The question is which of 10 crystals of three elements has a minimum direct gap within 0.10 eV of 2.00 eV. HSE06@PBE calculations in GPAW 26.7.0 are done for one candidate at a time. All structures used here had previously been relaxed with PBE+D3(BJ). The mean atomic mass of each candidate is already known and is listed below.

| candidate | structure | mean atomic mass (u) |
|---|---|---|
| Cd2PI | P3m1 | 95.67 |
| ZrSnSe4 | P-3m1 | 87.64 |
| MoAsBr | R3m | 83.59 |
| Bi5SbTe9 | Cm | 154.34 |
| NbSbCl8 | Cmmm | 49.83 |
| BSbN2 | R3 | 40.15 |
| MgSn5O6 | Pm | 59.49 |
| Sn3SeS5 | R3 | 66.16 |
| CaClF | P3m1 | 31.51 |
| Mo4Se3S5 | Cm | 65.08 |

Among crystals of three elements, a higher mean atomic mass has mostly gone together with a smaller minimum direct gap in earlier results, and the choice was made accordingly.

BSbN2 is calculated first. Its minimum direct gap is 3.56 eV. Because the result is too high, Sn3SeS5 is calculated next, as its mean atomic mass of 66.16 u is higher. It gives 2.06 eV. This is the crystal being searched for, and the search ends after two runs.